Using SIESTA 5.4.2 with LDA, we calculate the ionisation energy of 13 films with (11-20) faces that contain sulfur, one at a time, looking for a value of 5.640 eV within 0.060 eV. The crystal structures had been relaxed with PBEsol before these calculations were carried out. The table below lists the band gap of every candidate, taken from earlier calculations.

| candidate | crystal structure | film | band gap (eV) |
|---|---|---|---|
| InTlS2(11-20) | P6_3/mmc | 5.7 Å | 0.9 |
| Mg2TeS(11-20) | P3m1 | 8.6 Å | 2.6 |
| Zn2TeS(11-20) | R3m | 8.1 Å | 2.1 |
| Zn4TeSe2S(11-20) | P3m1 | 4.0 Å | 3.2 |
| SnPbSeS(11-20) | R3m | 6.3 Å | 0.3 |
| LiNbS3(11-20) | R-3 | 9.2 Å | 0.8 |
| MgZn2S3(11-20) | P3m1 | 3.9 Å | 3.2 |
| Zn4CdS5(11-20) | R3m | 7.7 Å | 2.6 |
| Zn3SeS2(11-20) | R3m | 5.8 Å | 2.8 |
| Sn5Se4S(11-20) | R-3m | 4.2 Å | 1.2 |
| CdHgTeS(11-20) | R3m | 4.4 Å | 1.8 |
| Zn3BeSeS3(11-20) | R3m | 5.6 Å | 2.2 |
| ZnCdSeS(11-20) | P3m1 | 4.0 Å | 2.8 |

Among films with (11-20) faces that contain sulfur, a larger band gap has mostly gone with a higher ionisation energy in earlier results. This helps us decide which candidate to try.

We start with ZnCdSeS(11-20). Its ionisation energy is calculated to be 6.229 eV.

The result is above the target, so we move to a crystal with a smaller band gap. We choose CdHgTeS(11-20) (1.8 eV), which gives 5.673 eV.

This crystal meets the requirement, so no further candidates need to be checked.